# Searching among crystals that contain selenium for a prescribed minimum optical phonon frequency

To identify, among 11 crystals that contain selenium, a crystal with a minimum optical phonon frequency of 13.6 cm⁻¹ to within 2.0 cm⁻¹, optB88-vdW calculations in SIESTA 5.4.2 are carried out for one candidate after another. For each candidate the volume per atom has been computed before, and the results are set out here.

<table>
<tr><th>candidate</th><th>volume per atom (Å³)</th></tr>
<tr><td>ZrSeS (C2/m)</td><td>24.489</td></tr>
<tr><td>ScBiTeSe2 (R3m)</td><td>28.523</td></tr>
<tr><td>WMoSe4 (P-6m2)</td><td>21.378</td></tr>
<tr><td>ZrSeS (P3m1)</td><td>24.441</td></tr>
<tr><td>Cd3Se2S (I-4m2)</td><td>28.405</td></tr>
<tr><td>Cd2TeSe (R3m)</td><td>32.775</td></tr>
<tr><td>CdHgSeS (R3m)</td><td>28.294</td></tr>
<tr><td>CdSe (wurtzite)</td><td>29.668</td></tr>
<tr><td>GaCuSe2 (I-42d)</td><td>23.250</td></tr>
<tr><td>Hg2TeSe (R3m)</td><td>33.478</td></tr>
<tr><td>ZnCdSeS (R3m)</td><td>24.888</td></tr>
</table>

Among crystals that contain selenium, a larger volume per atom has generally gone together with a lower minimum optical phonon frequency in earlier results. The search makes use of this. The calculation for CdHgSeS, the first candidate, yields 19.3 cm⁻¹. As the result exceeds the target, the next candidate should have a larger volume per atom. ScBiTeSe2, with 28.523 Å³, yields 44.5 cm⁻¹. With ScBiTeSe2, the value has moved in the wrong direction, so factors other than the volume per atom must play a part. The search goes on. Being too high, the result points towards a larger volume per atom. The choice falls on Cd2TeSe (32.775 Å³), which gives 25.3 cm⁻¹. The next candidate, Hg2TeSe, has a larger volume per atom, namely 33.478 Å³, since the last result was too high. Its value is 13.5 cm⁻¹. This is the crystal that was sought, and the search ends after four runs.